The biaxial strain in the (001) plane is sought at which Si3Ge (P2/m) has a mean nearest-neighbour distance of 2.370 Å within 0.001 Å. Each run is a PET-MAD-S 1.6 calculation in UPET. The accessible settings are limited to 0, +0.8, +1.6 and +2.4 %.

First run: 0 %, with 2.365 Å. The current value is too low. It is known that stretching a crystal usually moves its atoms apart, so the search moves to +0.8 % and obtains 2.370 Å. This meets the target within the tolerance, and no further runs are needed.